The question is at which share of Al replaced by Ga the lattice parameter a of Al2PtRu (Heusler) reaches 6.0713 Å, within 0.0009 Å. We answer it with PET-OMat-S calculations in UPET. Keep in mind that the calculations are available at 0, 6.25, 12.5 and 25 % and at no other settings.

We start at 0 %. This gives 6.0532 Å. We began at the edge of the range of settings, and the value fell short. The search can only continue on the remaining side, and the next candidate is 6.25 %, giving 6.0578 Å. A linear estimate from the last two runs puts the target near 24.6 %. We run at 25 %, the closest available setting, and get 6.0716 Å. This is acceptably close to the target of 6.0713 Å, so the search is complete.